The search determines the uniaxial strain along z at which the band gap of GaAs (zinc blende) reaches 0.71 eV to within 0.01 eV, using r2SCAN calculations in the unnamed code. Results are available solely for 0, +0.5, +1, +1.5, +2, +2.5 and +3 %.

At 0 % the result is 0.96 eV. The next run uses +1 % and gives 0.86 eV. It lies on the only remaining side, because the first run, at an extreme setting, was too high. A straight line through the last two runs reaches the target at about +2.50 %, and the nearest available setting, +2.5 %, gives 0.71 eV. This is within the tolerance of the target, and the search ends.

The following table lists all runs in chronological order.

```
strain (%)  band gap (eV)
0                    0.96
1                    0.86
2.5                  0.71
```